The target is a longitudinal speed of sound of 5.33 km/s, within 0.20 km/s, among 11 crystals of space group P6_3/mmc. Each candidate's longitudinal speed of sound is calculated in turn with MACE-MPA-0 in MACE. Previous calculations provide the volume per atom for all candidates, as follows:

```
candidate	volume per atom (Å³)
V4ZnC3	10.528
Cu3Sn	14.501
CrMoN2	9.323
AlInO3	11.228
GaInO3	12.009
Zr2InSi	22.438
Ta3VC2	13.381
VCu3	12.707
Mg2In2O5	13.413
VB2	8.382
Zn4Ga2O7	11.734
```

Earlier results for crystals of space group P6_3/mmc point to a rule that holds for most of them: a larger volume per atom goes with a lower longitudinal speed of sound. The candidates were picked on that basis.

1. For VB2, the first candidate, the result is 10.94 km/s.
2. Since the value is too high, the next choice is Zr2InSi, whose volume per atom is larger at 22.438 Å³. The result is 5.04 km/s.
3. The result is below the target, so I took Cu3Sn, with a smaller volume per atom of 14.501 Å³. It gives 4.12 km/s.
4. Against the rule of thumb, Cu3Sn moved the value away from the target. The volume per atom evidently does not decide alone. I continued from there. Since the value is too low, the next choice is GaInO3, whose volume per atom is smaller at 12.009 Å³. The result is 6.29 km/s.
5. A straight line through the last two results puts the target at a volume per atom of about 13.111 Å³. Of those left, Ta3VC2 comes nearest (13.381 Å³), and it gives 5.34 km/s.

This is the crystal I was looking for, so the search ends here.